## A target strain normal to the plane for AlGaSbAs (R3m) and the biaxial strain in the (0001) plane that yields it

We vary the biaxial strain in the (0001) plane for AlGaSbAs (R3m). The goal is a strain normal to the plane of -0.93 %, within 0.09 %. The calculations use PBE+D3(BJ) in CP2K. Only a fixed set of settings is available. These are -2, -1, +1 and +2 %.

At +1 %, the first run gives -0.46 %. So far the result is too high. Since a crystal that is stretched in a plane usually gets thinner across it, we move to +2 %. The result is -0.92 %. The tolerance is met. The search took two runs in total.